## A crystal with a chosen surface energy from among films that contain indium

Among 11 films that contain indium, we look for a surface energy of 0.46 J/m², allowing 0.04 J/m². Candidates are calculated one after another with PBEsol in the unnamed code. The table below lists the mean nearest-neighbour distance for every candidate, taken from earlier calculations.

```
candidate           crystal structure    film  mean nearest-neighbour distance (Å)
Ga2InP3(10-10)                 P6_3mc   6.8 Å                               2.3538
Al3InAs4(010)                      Cm   6.1 Å                               2.4600
ZrInAgTe3(010)                 P2_1/m   8.2 Å                               2.7994
GaIn2As3(11-20)                  P3m1   6.3 Å                               2.5354
ScAl2InN4(11-20)                 P3m1   6.6 Å                               1.9145
AlGa2In3As3P3(010)                 Cm  12.2 Å                               2.4349
ScGa2InN4(11-20)                 P3m1   8.4 Å                               1.9622
GaIn4Sb3As2(010)                   Cm   8.9 Å                               2.6356
Al2In2P3N(11-20)                 P3m1   9.6 Å                               2.2645
AlGa2In3P6(100)                    C2  12.0 Å                               2.3953
ScIn3C3(11-20)                  P-6m2   7.6 Å                               2.0754
```

In earlier results for films that contain indium, candidates with a larger mean nearest-neighbour distance were mostly those with a lower surface energy. This informs which one we try next. The first candidate is Ga2InP3(10-10), with a surface energy of 0.64 J/m². The result is above the target. Next is Al3InAs4(010), with a larger mean nearest-neighbour distance of 2.4600 Å, giving 0.70 J/m². Against expectation, Al3InAs4(010) moved the result away from the target. The mean nearest-neighbour distance is clearly only part of the picture, and we continue. To bring the value down, the search moves to a larger mean nearest-neighbour distance and takes GaIn4Sb3As2(010) (2.6356 Å), which gives 0.43 J/m². This crystal fits the search, and no further candidates need to be checked.